Tuning the maximum zone-centre phonon frequency without LO shift of ZnHgSeS (P3m1) by biaxial strain in the (10-10) plane

The question for ZnHgSeS (P3m1) is which biaxial strain in the (10-10) plane puts its maximum zone-centre phonon frequency without LO shift at 304.05 cm⁻¹, allowing 1.00 cm⁻¹ either way. We find out with PBEsol calculations in GPAW. Only the settings -4.5, -3, -1.5 and 0 % were available for the calculations.

At 0 %, the first calculation gives 295.90 cm⁻¹. With the first run at an extreme setting and its value too low, every remaining setting lies on one side of it. Of these, we take -1.5 % next, and it gives 304.67 cm⁻¹. The result is within the tolerance, so the search is complete after two runs in total. Interpolation between the runs puts the point of exactly 304.05 cm⁻¹ at about -1.39 %.